### Screening crystals of three elements by band gap

Using PBE+D3(BJ) in VASP 6.6.1, we calculate the band gap of 13 crystals of three elements one after the other until one of them comes within 0.080 eV of 0.382 eV. Before these calculations, the structures were relaxed with a different method, PBE. For every candidate we already know the mean atomic mass, as listed below.

| candidate | structure | mean atomic mass (u) |
|---|---|---|
| AlSbO4 | P3_221 | 35.46 |
| Al2AsP | P3m1 | 39.96 |
| Na3BiSe3 | P2_13 | 73.55 |
| Li2CuS2 | I-4 | 28.31 |
| NaLiSe2 | P3m1 | 46.97 |
| Ga2HgS4 | I-4 | 66.90 |
| GaAlAs2 | R3m | 61.64 |
| Hg4SeS3 | P3m1 | 122.19 |
| AuSbTe2 | R3m | 143.48 |
| GePbC2 | P-4m2 | 75.96 |
| GaInSb2 | R3m | 107.02 |
| ZnGeO3 | R-3 | 37.20 |
| In5AsP4 | Imm2 | 77.29 |

In crystals of three elements, as earlier results show, the band gap mostly decreases as the mean atomic mass becomes higher. This served as our guide in the search. The first candidate is AuSbTe2, and its band gap comes out as 0.000 eV. Too low, so we move to a lower mean atomic mass. The candidate GaInSb2 has 107.02 u and gives 0.000 eV. The result is below the target. We therefore pick In5AsP4, whose mean atomic mass is lower at 77.29 u, and obtain 0.188 eV. A linear estimate from the last two results gives a mean atomic mass of about 46.61 u. The closest remaining candidate is NaLiSe2, at 46.97 u. It gives 0.328 eV. This is within the tolerance of the target value, so this crystal is the one we wanted and no further candidates need to be checked.